In this exercise we ask at which biaxial strain in the (010) plane the mean nearest-neighbour distance of SnSe (Cmcm) reaches 2.7301 Å, within 0.0010 Å. We answer it with rev-vdW-DF2 calculations in VASP 6.6.1. For this exercise, a calculation can be done at -1.5, -0.75, 0, +0.75 and +1.5 %, but not in between or beyond these values.

Our first try is at 0 %, and it comes out at 2.7417 Å. That is too high. From one run we cannot tell which way to go, so we try -1.5 % next. It gives 2.7551 Å.

Drawing a straight line through the last two points, we expect the target near +1.30 %. We run the closest setting, +1.5 %, and get 2.7300 Å. This meets the target of 2.7301 Å within the tolerance, which took three runs in all.